## Choosing the share of W replaced by Mo that gives WTeS (single layer) a wanted band gap

The task is to find the share of W replaced by Mo that gives WTeS (single layer) a band gap of 1.05 eV. The result may differ from the target by 0.01 eV. Each run uses r2SCAN in VASP. We can run calculations at the following settings only: 0, 25, 50, 75 and 100 %.

The first setting tried is 25 %. The calculation gives 1.20 eV. This is too high. With one run, the right direction is unknown. The second run uses 75 %. Its result is 1.09 eV.

Drawing a straight line through the last two results gives about 93 % for the target. The nearest setting available is 100 %. It yields 1.04 eV. This value is close enough to 1.05 eV. The search ends after three runs.